At what biaxial strain in the (0001) plane does HfSeS (P-3m1) attain a density of 6.440 g/cm³, to within 0.020 g/cm³? Calculations with r2SCAN+rVV10 in the unnamed plane-wave code are used to answer this. Calculations are available only at the following settings: -1.5, 0, +1.5 and +3 %.

A first calculation is made at 0 % and returns 6.743 g/cm³. The result up to this point is too high. Given that stretching a crystal usually lowers its density, the setting +1.5 % is examined next. It gives 6.591 g/cm³. Drawing a straight line through the two most recent points, one expects the target at roughly +3.0 %. The run at +3 %, the nearest available setting, gives 6.449 g/cm³. The result lies within the tolerance, so the search is concluded.

For reference, all runs discussed so far are collected below, in chronological order.

```
strain (%)  density (g/cm³)
0                     6.743
1.5                   6.591
3                     6.449
```